This section determines the strain along [100] under uniaxial stress at which CdZnS2 (P-4m2) has a maximum zone-centre phonon frequency without LO shift of 296.4 cm⁻¹, to within 0.7 cm⁻¹, using MACE-MPA-0 calculations in MACE 0.3.16. Only a fixed set of settings could be run, namely -4.5, -3, -1.5 and 0 %.

At 0 %, the first calculation yielded 287.6 cm⁻¹. Since the first result, taken at the outermost setting, was too low, only one direction was left to explore. The next run used -1.5 % and returned 292.1 cm⁻¹. According to a linear estimate, the target lies at about -2.9 %. The run at -3 %, as close to this as the settings allow, gave 296.6 cm⁻¹. This is within the tolerance, so the search ended there after three runs.